## Searching crystals of space group P6/mmm for a crystal with a wanted mean nearest-neighbour distance

We search 12 crystals of space group P6/mmm for one with a mean nearest-neighbour distance of 2.822 Å (to within 0.040 Å), calculating candidates one by one with PBEsol in SIESTA 5.4.2. The table below gives the known mean atomic mass of every candidate.

```
candidate  mean atomic mass (u)
YCu5                      67.77
BaAu5                    187.03
BaGa5                     80.99
NiSn                      88.70
WSe3                     105.19
LaPd2Ge3                  94.94
Zr4Al3                    63.69
AlB2                      16.20
RhPb                     155.06
TaCu2                    102.68
ScH2Cl                    20.61
ReSeO6                    45.15
```

Earlier results for crystals of space group P6/mmm show that those with a higher mean atomic mass mostly have a larger mean nearest-neighbour distance, which guides our choice among them.

The first candidate is AlB2, with a mean nearest-neighbour distance of 1.954 Å. Since the value falls short, we try RhPb, whose mean atomic mass is higher at 155.06 u. It gives 2.797 Å. This crystal is the one we were looking for, and the search ends here after two runs.